Among 15 crystals of space group P4/mmm that contain iridium, we look for a density of 13.47 g/cm³, within 0.50 g/cm³. Calculations with MACE-MPA-0 in MACE handle one candidate at a time.

Each candidate comes with a known mean atomic mass:

```
candidate  mean atomic mass (u)
TaCo2Ir                  122.76
Cu2AgIr                  106.80
NbCo2Ir                  100.75
PtIr                     193.65
CaIrSO2                   59.27
Co2NiIr                   92.19
Zr4Cu3Ir                  93.47
CrIr                     122.11
TaIr2Mo                  165.34
Ca2Ir2O5                  60.51
TaIr2W                   187.31
AgIr                     150.05
TiAlIr2                  114.82
Al2CoIr                   76.28
Ni3IrSi8                  49.41
```

In earlier results for crystals of space group P4/mmm that contain iridium, those with a higher mean atomic mass mostly had a higher density. This rule shapes which candidate comes next.

Starting with Ca2Ir2O5, we get 7.58 g/cm³. The result is too low. The next pick is TiAlIr2, with a higher mean atomic mass of 114.82 u. It returns 13.15 g/cm³. This crystal is the one the search was looking for.